Which of 10 crystals of space group P4/nmm gives a band gap of 1.072 eV? We accept results within 0.200 eV. Calculations use HSE06@PBE in GPAW, one candidate at a time. The geometries come from an earlier relaxation with r2SCAN+D3(BJ). Known values of mean atomic mass for the candidates:

```
candidate,mean atomic mass (u)
SrPbCl4,73
BaO,77
LiHO,8
Bi2Se2O,118
MgSnO2,44
Bi2Te2O,138
SrCaBr4,75
SrPbF4,62
ZnSnO2,54
SrPbBr4,102
```

The choice is guided by earlier results for crystals of space group P4/nmm. They show that a higher mean atomic mass mostly comes with a smaller band gap.

For LiHO, the first candidate, we get 6.185 eV. Since the value is too high, we look for a higher mean atomic mass. SrPbBr4 has 102 u. It gives 3.527 eV. This is too high. So we pick a crystal with a higher mean atomic mass: Bi2Te2O, at 138 u. It gives 0.717 eV. From a linear estimate, the target sits at a mean atomic mass of about 133 u. Bi2Se2O (118 u) is the closest candidate left. We get 0.988 eV. This crystal meets the target of 1.072 eV within the tolerance. We stop here, after four runs.